### TaCo3 (Cu3Au type): adjusting the pressure to reach a given density

We want to know the pressure for which the density of TaCo3 (Cu3Au type) comes to 12.536 g/cm³ within 0.010 g/cm³. Calculations with PBE, carried out in GPAW, will tell us. Only 0, 1.5, 3 and 4.5 GPa are available as settings for the runs, and any answer must be chosen from among them.

As a starting point we take 0 GPa, and the result is 12.313 g/cm³. Our current result is too low, and we know that pressure raises the density. This tells us which side of the range to search, and the next run, with 3 GPa, gives 12.460 g/cm³. A straight line through the last two runs reaches the target at about 4.6 GPa. The nearest available setting is 4.5 GPa, and it gives 12.531 g/cm³. That is close enough to the target of 12.536 g/cm³, and the search stops after three runs.